**Matching a wanted formation energy within a set of crystals that contain molybdenum**

The target is a formation energy of -0.4080 eV/atom, within 0.0600 eV/atom, and the candidates are 11 crystals that contain molybdenum. Calculations with PBEsol in VASP 6.6.1 are run for one of them at a time. The following table shows the mean atomic mass, which is known for every candidate.

```
candidate,mean atomic mass (u)
ZrMoSe5 (I4mm),83.1
Ta3Co2Mo (Fmm2),126.1
In6FeMo (C2/m),105.1
HfTi2MoN4 (Pmm2),53.3
TiMoCN (Pm),42.5
CoMoSi (half-Heusler),61.0
MoTeO6 (P4/mmm),39.9
Li2MoGeS6 (R-3),37.5
RuMo3Si4 (P-6m2),62.7
TiNbWMoO8 (Pm),45.7
HfNbMo2 (P2/m),115.8
```

Among crystals that contain molybdenum, a higher mean atomic mass has mostly gone with a higher formation energy in earlier results. We use this to decide which candidate to try.

We start with Li2MoGeS6, which gives -0.4994 eV/atom.

The result falls short of the target. Next comes MoTeO6, with a higher mean atomic mass of 39.9 u, and it gives -1.3727 eV/atom.

The result for MoTeO6 went against the rule of thumb, away from the target. This shows the mean atomic mass is not the whole story, and the search continues. Since the value is too low, we pick a candidate with a higher mean atomic mass. That is ZrMoSe5, at 83.1 u, which yields -0.2322 eV/atom.

Too high. The next candidate, RuMo3Si4, has a lower mean atomic mass of 62.7 u and gives -0.4362 eV/atom.

The search is complete after four runs, since this crystal meets the requirement.